The following question is considered: at which pressure is a mean nearest-neighbour distance of 2.039 Å obtained for CdFeO2 (P4/mmm), within 0.001 Å? It is answered by calculations with PBEsol in VASP 6.6.1. The settings open to calculation are restricted to 0, 1.5, 3 and 4.5 GPa.

The starting point is 0 GPa, for which 2.055 Å is found. Because the current result is too high and pressure usually brings the atoms closer together, the search proceeds to 3 GPa. The value found there is 2.043 Å. A straight line through the last two runs reaches the target at about 4.0 GPa. The nearest available setting is 4.5 GPa, which gives 2.037 Å. Between 3 GPa and 4.5 GPa, which are adjacent among the available settings, the result passes through the target of 2.039 Å. Neither setting, however, gives a value within the tolerance. The nearest value, 2.037 Å, is found at 4.5 GPa, and a straight line between the two results meets the target at about 4.0 GPa.